### Searching crystals that contain lutetium for a given minimum direct gap

Among 13 crystals that contain lutetium, I looked for one with a minimum direct gap of 6.2 eV to within 0.3 eV, running mBJ in VASP 6.6.1 on one candidate after the other. Before these calculations, the structures had been relaxed with PBEsol.

The table below gives the known mean atomic mass of each candidate.

```
candidate           mean atomic mass (u)
Lu2MgS4 (I-42d)                       72
LiLuO2 (R-3m)                         53
Lu2MgS4 (spinel)                      72
LuPO4 (P6_222)                        45
LuMgAlO4 (I4mm)                       41
LuPO4 (P2_1/c)                        45
LuCuPI (P3m1)                         99
LuYO3 (P6_3/mmc)                      62
LuTlTe2 (I4/mcm)                     159
LuMgScO4 (I4mm)                       44
LuTaGe2O6 (P4/mmm)                    60
RbLuTe2 (I4/mcm)                     129
LuScAl2O6 (Imm2)                      37
```

Among crystals that contain lutetium, a higher mean atomic mass has mostly gone with a smaller minimum direct gap in earlier results, so the next candidate is chosen accordingly.

The search begins with LuPO4 (P2_1/c), which gives 8.2 eV. That is too high, so the next pick has a higher mean atomic mass: Lu2MgS4 (I-42d), with 72 u. It gives 3.4 eV. Drawing a straight line through the last two results gives a mean atomic mass of roughly 56 u. The closest remaining match is LiLuO2 at 53 u, with a result of 6.2 eV. That result is within the tolerance of the target, so this is the crystal the search was after.